## Setting the volume per atom of MgB2 (P6/mmm) by variation of pressure

Target for this series: a volume per atom of 9.40 Å³ for MgB2 (P6/mmm), within 0.05 Å³, by adjusting the pressure. Calculations are done with WC in SIESTA 5.4.2. No settings other than 0, 5, 10 and 20 GPa could be computed in this series.

The initial run at 10 GPa returned 9.13 Å³. Given that pressure lowers the volume per atom, a value that is too low indicates on which side the next setting should lie. Accordingly, 0 GPa was chosen and gave 9.70 Å³. The last two results, joined by a straight line, indicate roughly 5.3 GPa. At 5 GPa, the closest setting, the result was 9.40 Å³. This meets the target of 9.40 Å³: at 5 GPa, the result is 9.40 Å³. The search took three runs.